The aim is the biaxial strain in the (100) plane giving SrCrO2 (P4/mmm) a volume per atom of 14.20 Å³, within 0.03 Å³, found by optPBE-vdW calculations in VASP. The computed data cover only the settings -1, 0, +1 and +2 %.

The search starts at 0 %, with 13.77 Å³. It is known that stretching a crystal usually gives it more volume. As the value obtained so far is too low, +2 % is chosen next and yields 14.21 Å³. As this lies within the tolerance, no further runs are needed. The search took two runs. Interpolation between the runs places the exact value of 14.20 Å³ at about +1.95 %.